**Choosing the shear strain between [100] and [001] for a wanted minimum direct gap of Ba3Zr2HfO9 (Cmmm)**

The minimum direct gap of Ba3Zr2HfO9 (Cmmm) should come to 3.508 eV, within 0.010 eV. Runs with PBE in CP2K 2026.2 search for the shear strain between [100] and [001] that gives it. Before these calculations, the crystal structures had been relaxed with PBEsol. Runs are possible only at 0, +1.2, +2.4 and +3.6 %.

Starting at 0 % gives 3.539 eV.

Because the first run already sits at the end of the available range and its result is too high, the search continues on the one remaining side with +2.4 %, which yields 3.400 eV.

The results at 0 % and +2.4 % bracket the target. The next run, at +1.2 %, gives 3.474 eV.

The target of 3.508 eV falls between the results for 0 % and +1.2 %, and neither is close enough. The best available is 0 %, with 3.539 eV. Interpolating linearly between the two gives about +0.6 %.